**Finding a crystal with a target density of states near the Fermi level among crystals of space group Imm2**

Which of the 8 crystals of space group Imm2 has a density of states near the Fermi level within 0.01 states/eV per atom of 0.29 states/eV per atom? I calculated the candidates in turn with PBE+D3, using CP2K 2026.2. The table below gives the volume per atom of the candidates, taken from earlier calculations.

| candidate | volume per atom (Å³) |
|---|---|
| Si2Ge3C | 18.15 |
| In2B3P5 | 16.29 |
| GeSn2Pb3 | 37.50 |
| CaAl2In2 | 24.52 |
| Si3GeC2 | 13.16 |
| GeSn3C2 | 20.22 |
| In2AuSb3 | 33.36 |
| In2B3As5 | 18.91 |

The choice of the next candidate is guided by earlier results for crystals of space group Imm2, in which a larger volume per atom mostly coincided with a higher density of states near the Fermi level.

For the first candidate, In2B3As5, the density of states near the Fermi level comes out as 0.03 states/eV per atom. The value is too low. Moving to a larger volume per atom, the next candidate was In2AuSb3, with 33.36 Å³, and it gave 0.44 states/eV per atom. That is too high, so the next candidate should have a smaller volume per atom: CaAl2In2, at 24.52 Å³. It gave 0.29 states/eV per atom. That matches the target of 0.29 states/eV per atom, so this crystal is the one looked for.